Finding the pressure that gives NbRuW2O8 (Cmmm) a chosen density

We want to know at which pressure the density of NbRuW2O8 (Cmmm) comes to 8.85 g/cm³, allowing a deviation of 0.02 g/cm³. Calculations with PET-MAD-S 1.6 in UPET 0.3.1 give the answer. You may choose only among 0, 3, 6, 9 and 12 GPa, since no other settings can be run.

The first run, at 0 GPa, gives 8.57 g/cm³. At this point the value is too low. It is known that pressure raises the density, so the search moves to 3 GPa. The result there is 8.67 g/cm³. Following a straight line through the last two points, the target should lie near 8.4 GPa. So the next run is at 9 GPa, the closest setting, and gives 8.86 g/cm³. This meets the tolerance, and the search finishes.